Among 11 crystals that contain germanium, one is sought whose band gap equals 0.86 eV to within 0.20 eV. Candidates are calculated one by one with HSE06 in VASP. The crystal structures were relaxed beforehand with r2SCAN.

For all candidates, the mean atomic mass is known in advance. The values are as follows.

```
candidate    structure  mean atomic mass (u)
Ge5Te3Se2         R-3m                  90.4
SiGe7            P-43m                  67.1
TiSi2GeO8         P3m1                  25.4
GeO2          P4_12_12                  34.9
GeSn             P-6m2                  95.7
CdGeTeS            R3m                  86.2
Si3GeO8             P2                  23.7
Ge7Sn3Pb2           Cm                 106.6
SiGe              R-3m                  50.4
Sc4GeO8           C2/m                  29.3
Cd2Ge2N3Cl3         R3                  51.8
```

For crystals that contain germanium, earlier results indicate that the band gap is mostly smaller where the mean atomic mass is higher. This serves as a guide. The calculation for Sc4GeO8, the first candidate, yields 5.11 eV. The result exceeds the target. The next candidate should have a higher mean atomic mass, and CdGeTeS, at 86.2 u, is chosen. It yields 0.61 eV. To raise the value, a candidate with a lower mean atomic mass is taken: SiGe7, at 67.1 u. The result is 0.86 eV. This crystal is the one sought, and the search ends.